The task is to find which of 14 crystals that contain boron has a minimum direct gap of 9.0 eV, within 0.2 eV. We calculate the minimum direct gap for one candidate at a time with SCAN in VASP 6.6.1. The crystal structures had been relaxed with PBE before these calculations. The table below lists the mean atomic mass of each candidate, which is already known.

```
candidate            mean atomic mass (u)
Y2Al5BN8 (P3m1)                     27.22
Sc3AlB2N6 (Cm)                      22.29
Al3BN4 (Cm)                         18.47
Cd4B3SbO10 (Cm)                     42.43
BaSrLi8B4O12 (Cmmm)                 19.83
Al2GaBAs4 (Cm)                      54.27
Al2GaBP4 (Cm)                       32.30
Sc4In2BN7 (Imm2)                    37.02
GaIn3BN5 (R3m)                      49.50
SrSnB2O6 (R-3)                      32.39
SrCaLi8B4O12 (P2/m)                 16.09
BN (wurtzite)                       12.41
Al2BAs3 (P3m1)                      48.26
Y2ScBN4 (Pmm2)                      36.20
```

The choice is guided by what earlier results show for crystals that contain boron: where the mean atomic mass is higher, the minimum direct gap is mostly smaller. For Al2BAs3, the first crystal we try, the result is 0.6 eV. Since the result is too low, the next candidate should have a lower mean atomic mass. We take BN (12.41 u) and get 8.9 eV. This crystal meets the target of 9.0 eV within the tolerance, so we stop after two runs.